The minimum direct gap of films that contain aluminium: a targeted search

The aim is to find, among 15 films that contain aluminium, a crystal whose minimum direct gap is 2.45 eV to within 0.08 eV. Candidates were calculated one after another using r2SCAN in the unnamed code.

The table below gives, for each candidate, the mean nearest-neighbour distance obtained in earlier calculations.

<table>
<tr><th>candidate</th><th>crystal structure</th><th>film</th><th>mean nearest-neighbour distance (Å)</th></tr>
<tr><td>AlGaBi2(11-20)</td><td>P3m1</td><td>8.9 Å</td><td>2.7288</td></tr>
<tr><td>Al2GaAsP2(010)</td><td>Imm2</td><td>3.9 Å</td><td>2.3051</td></tr>
<tr><td>AlP(10-10)</td><td>wurtzite</td><td>13.4 Å</td><td>2.3309</td></tr>
<tr><td>AlGaTeO6(100)</td><td>P-42_1m</td><td>4.6 Å</td><td>1.8000</td></tr>
<tr><td>AlBN2(11-20)</td><td>P3m1</td><td>7.1 Å</td><td>1.6205</td></tr>
<tr><td>Al2GaInSbAs3(010)</td><td>Cm</td><td>10.4 Å</td><td>2.4898</td></tr>
<tr><td>AlGaInP3(010)</td><td>Imm2</td><td>7.9 Å</td><td>2.3741</td></tr>
<tr><td>Sc3Al2N5(100)</td><td>C2/m</td><td>13.9 Å</td><td>2.0266</td></tr>
<tr><td>Al4GaSb5(100)</td><td>Imm2</td><td>6.5 Å</td><td>2.6567</td></tr>
<tr><td>Al2PN(11-20)</td><td>P3m1</td><td>10.5 Å</td><td>1.9750</td></tr>
<tr><td>Al2SbP(11-20)</td><td>P3m1</td><td>10.2 Å</td><td>2.4198</td></tr>
<tr><td>Sc3AlN4(11-20)</td><td>R-3m</td><td>7.7 Å</td><td>2.0711</td></tr>
<tr><td>Al3InN4(11-20)</td><td>P3m1</td><td>4.8 Å</td><td>1.8595</td></tr>
<tr><td>Al5GaN6(10-10)</td><td>P31m</td><td>4.7 Å</td><td>1.8220</td></tr>
<tr><td>AlAs(10-10)</td><td>wurtzite</td><td>10.4 Å</td><td>2.4138</td></tr>
</table>

For films that contain aluminium, earlier results indicate that the minimum direct gap is mostly smaller where the mean nearest-neighbour distance is larger. The choice of candidates follows this tendency.

The search begins with AlP(10-10), which gives 2.31 eV. To raise the result, a candidate with a smaller mean nearest-neighbour distance is needed. Al2GaAsP2(010), at 2.3051 Å, gives 2.40 eV. The result falls within the tolerance, so this crystal is the one that was looked for, and the search ends after two runs.